## The band gap of crystals that contain tin and the choice of one crystal to match a target

We searched among 14 crystals that contain tin for one with a band gap of 1.9 eV, within 0.1 eV, calculating the band gap of one candidate at a time with HSE06 in VASP. All crystal structures had been relaxed beforehand with PBEsol. Before any runs were made, the mean atomic mass of every candidate was available, and the table listed it.

\begin{tabular}{lrr}
\hline
candidate & structure & mean atomic mass (u) \\
\hline
Cu2ZnSnS4 & I-42m & 54.93 \\
Cu3AgHg2Sn2Te8 & C2 & 122.37 \\
ZnSnAsP & P3m1 & 72.50 \\
GeSn3Se8 & C2 & 88.38 \\
BaTi2SnO6 & Amm2 & 44.78 \\
Si3GeSn2 & Cm & 65.72 \\
TiSiSn2O8 & P-1 & 36.78 \\
HfGe2SnO8 & Cmmm & 47.54 \\
HfSn3O8 & Pmmm & 55.22 \\
SrTi2SnO6 & P4/mmm & 39.81 \\
SnO2 & P3\_121 & 50.24 \\
SiSn3O8 & Cmmm & 42.68 \\
SiGe2Sn & P3m1 & 73.01 \\
In2Sn & antifluorite & 116.12 \\
\hline
\end{tabular}

The choice was guided by earlier results for crystals that contain tin: among them, a higher mean atomic mass mostly came with a smaller band gap. Starting with In2Sn, we found a band gap of 0.0 eV. Since the value was below the target, the search moved to a lower mean atomic mass with SiGe2Sn, at 73.01 u, which gave 0.0 eV. The last value fell short of the target, so TiSiSn2O8, with its lower mean atomic mass of 36.78 u, was calculated next, giving 3.6 eV. The linear estimate from the last two runs was a mean atomic mass of about 53.89 u. Among the crystals left, Cu2ZnSnS4, at 54.93 u, was nearest, and its calculation gave 1.2 eV. A straight line through the last two results put the target at a mean atomic mass of about 49.64 u. Of the remaining candidates, SnO2 came nearest, at 50.24 u, and gave 3.4 eV. The search was closed after five runs. Based on what had been computed and on the rule that steered the choice of candidates, a mean atomic mass between 50.24 u and 54.93 u was expected for the wanted crystal. No untried candidate fell between those bounds. The result nearest to the goal was 1.2 eV, obtained for Cu2ZnSnS4.